For AlCuPt (Imma), the pressure is to be found at which the lattice parameter a equals 4.699 Å within 0.003 Å. Runs are made with PET-OMat-S in UPET. No settings other than 0, 2.5, 5 and 10 GPa are available for runs.

A first calculation is made at 0 GPa, with the result 4.733 Å. The current value being too high, the next setting is taken on the side indicated by the fact that pressure usually shortens the lattice parameters. At 2.5 GPa, 4.714 Å is found.

From a straight line through the two latest points, the target is expected at about 4.5 GPa. A run at 5 GPa, the nearest possible setting, gives 4.697 Å. The target of 4.699 Å is thus reached within the tolerance, and the search ends here.